### Finding a wanted ionisation energy among films with (110) faces that contain oxygen

Which of 13 films with (110) faces that contain oxygen has an ionisation energy of 6.072 eV, to within 0.100 eV? We calculate the ionisation energy one candidate at a time with PBE in CP2K.

Here are the band gaps of the candidates, from calculations done before.

| candidate | crystal structure | film | band gap (eV) |
|---|---|---|---|
| SiO2(110) | I-4 | 18.8 Å | 3.755 |
| In2Ge2O7(110) | C2/m | 15.9 Å | 1.399 |
| ZnO(110) | – | 10 Å, Zn at the surface | 1.155 |
| MgCdO2(110) | P4/mmm | 4.6 Å | 0.423 |
| TiO2(110) | P4_2/mnm | 16.2 Å | 1.584 |
| Si7S12O2(110) | – | 14 Å, O at the surface | 3.152 |
| HfO2(110) | P4_2/mnm | 10.4 Å | 2.911 |
| ZrHfO4(110) | I4_1/a | 3.6 Å | 3.763 |
| Mg2As2O7(110) | C2/m | 10.3 Å | 3.002 |
| NbNO(110) | I4_1md | 4.2 Å | 1.067 |
| Ba2YNbO6(110) | Fm-3m | 6.0 Å | 2.238 |
| Ag4WO4(110) | I4/mmm | 9.9 Å | 0.904 |
| Cd2As2O7(110) | C2/m | 5.6 Å | 1.828 |

Earlier results for films with (110) faces that contain oxygen show that those with a larger band gap mostly have a higher ionisation energy. This guides the choice of candidates.

The search begins with NbNO(110). Its calculated ionisation energy is 5.520 eV. Since the value is too low, we move to In2Ge2O7(110), which has a larger band gap (1.399 eV). The result is 7.414 eV. From the last two results, a linear estimate suggests a band gap of about 1.164 eV. We take ZnO(110), the nearest remaining crystal at 1.155 eV, and get 6.054 eV. So this is the crystal that matches the target of 6.072 eV, and the search ends.